Runs with SevenNet-0 in SevenNet are used to find the share of Zr replaced by Ti at which the density of ZrO2 (P4_2/nmc) equals 4.730 g/cm³ within 0.070 g/cm³. Calculations are available only at the following settings: 0, 25, 50, 75 and 100 %.

At 0 %, the result is 5.804 g/cm³.

Starting at an extreme setting gave a value above the target. The remaining candidates therefore all lie on one side, and 50 % is tried next. The result is 5.093 g/cm³.

From the last two runs, a linear estimate gives about 76 %. The closest available setting, 75 %, yields 4.749 g/cm³.

The search is complete, since the result now meets the target of 4.730 g/cm³ within the tolerance. It used three runs.

For reference, the runs are repeated below in the sequence in which they were performed.

```
share replaced (%)  density (g/cm³)
0                             5.804
50                            5.093
75                            4.749
```